For SrRuO3 (I4/mcm), we looked for the biaxial strain in the (001) plane at which the in-plane stress was -4.73 GPa, give or take 0.40 GPa. We ran MACE-MPA-0 in MACE at one setting after another. We could only run calculations at -2.4, -1.2, +1.2 and +2.4 %, so we limited the search to these settings.

Our first run was at +2.4 %. It gave 3.88 GPa.

At this point the value was too high. We knew that more stretching needs more tensile stress, so we chose -1.2 % as the next setting, on the side that this pointed to. It gave -2.14 GPa.

Using a linear estimate from the last two runs, we expected the target at about -2.7 %. The run at -2.4 %, the nearest available setting, gave -4.56 GPa.

The value lay within the tolerance, and the search was complete after three runs.

The table below lists all the runs described above, in the order in which they were made.

```
strain (%)  in-plane stress (GPa)
2.4                          3.88
-1.2                        -2.14
-2.4                        -4.56
```